# Screening of crystals that contain mercury for a chosen density of states near the Fermi level

Which of 12 crystals that contain mercury has a density of states near the Fermi level of 0.610 states/eV per atom, within 0.030 states/eV per atom? We calculate density of states near the Fermi level for one candidate at a time, at the LDA level with GPAW 26.7.0.

Earlier calculations give the mean nearest-neighbour distance of each candidate, as listed below.

```
candidate     structure  mean nearest-neighbour distance (Å)
HgSb3        Cu3Au type                                 3.29
ZrHgIr4           F-43m                                 2.72
Hg2PCl             P3m1                                 2.51
Hg2H          CdI2 type                                 2.38
Al2HgC2           P-3m1                                 2.14
Hg2Ir            P4/mmm                                 2.72
Hf2Hg            I4/mmm                                 3.00
LuHgSn     half-Heusler                                 2.90
BaHgBi            P-6m2                                 3.16
HgSnS2           P4/mmm                                 2.76
Hg2TeS             R-3m                                 2.80
BaHg2P2           P-3m1                                 2.71
```

Guided by earlier results for crystals that contain mercury, in which a larger mean nearest-neighbour distance mostly accompanies a higher density of states near the Fermi level, the search picks candidates accordingly.

Starting with HgSnS2 yields 0.228 states/eV per atom. Next is BaHgBi, whose mean nearest-neighbour distance of 3.16 Å is larger. Its result is 0.879 states/eV per atom. Next comes Hf2Hg, whose mean nearest-neighbour distance of 3.00 Å is closest to the linear estimate of 2.99 Å. Its result is 0.834 states/eV per atom. Next is Hg2TeS, whose mean nearest-neighbour distance of 2.80 Å is smaller. Its result is 0.506 states/eV per atom. Following a straight line through the last two results points to a mean nearest-neighbour distance of roughly 2.86 Å. The nearest candidate, LuHgSn with 2.90 Å, gives 0.598 states/eV per atom. With this, the crystal sought is found after five runs.